The question was which biaxial strain in the (0001) plane brings the mean nearest-neighbour distance of TiS2 (CdI2 type) to 2.3902 Å, give or take 0.0020 Å. I answered it with LDA runs in CP2K. Keep in mind that the settings are limited to -2.4, -1.2, 0, +1.2 and +2.4 %.

The first run, at 0 %, gave 2.3816 Å. The value is too low. From physics, stretching a crystal usually moves its atoms apart. So the next run uses +2.4 %. The result is 2.3996 Å.

From the last two runs, a linear estimate gives roughly +1.1 %. So I ran +1.2 %, the nearest setting. That gave 2.3905 Å. This lies within the tolerance of the target. The search took three runs.